The search looks among 12 crystals that contain niobium for one with a maximum zone-centre phonon frequency without LO shift of 838 cm⁻¹, within 20 cm⁻¹. Each candidate is calculated in turn with PBEsol in the unnamed code.

The table below gives the known mean atomic mass of every candidate.

| candidate | mean atomic mass (u) |
|---|---|
| BaCaNb2O6 (P4/mmm) | 46 |
| Ta3NbN2 (P3m1) | 111 |
| ScNbO4 (P2_1) | 34 |
| TaNbRu2 (P4mm) | 119 |
| YNbPb2O6 (Fm-3m) | 69 |
| Ta2NbN3 (Amm2) | 83 |
| NbAlO4 (P2_1) | 31 |
| TaNb3Se8 (Cmmm) | 91 |
| LuNbO4 (P2_1) | 55 |
| NbRuSi (half-Heusler) | 74 |
| ZrNbCN (P3m1) | 53 |
| ZrHfNb2N4 (P-6m2) | 64 |

Among crystals that contain niobium, a higher mean atomic mass mostly goes with a lower maximum zone-centre phonon frequency without LO shift, according to earlier results. The search made use of this.

The search starts with TaNbRu2. The result is 219 cm⁻¹. The value is too low. The search moves to a lower mean atomic mass. BaCaNb2O6, with 46 u, gives 689 cm⁻¹. The result is below the target. So the next candidate has a lower mean atomic mass: NbAlO4, at 31 u. It gives 821 cm⁻¹. The crystal meets the condition. The search took three runs.